For TiPtSi (half-Heusler), I want the biaxial strain in the (001) plane that puts the maximum zone-centre phonon frequency without LO shift at 281.80 cm⁻¹, within 1.00 cm⁻¹. The runs use PBE in VASP 6.6.1. I could only run the calculations at -2.4, -1.6, -0.8 and 0 %.

I start at -1.6 %, which gives 297.37 cm⁻¹. As the value is too high and one run leaves the direction open, my second run is at -2.4 %, with 304.97 cm⁻¹. A straight line through the last two runs reaches the target at about +0.04 %. The nearest available setting is 0 %, which gives 281.88 cm⁻¹. It meets the target of 281.80 cm⁻¹ within the tolerance, so I made no further runs.

All runs mentioned so far are summarized below, in the order they were done.

| strain (%) | max. phonon at Γ, no LO shift (cm⁻¹) |
|---|---|
| -1.6 | 297.37 |
| -2.4 | 304.97 |
| 0 | 281.88 |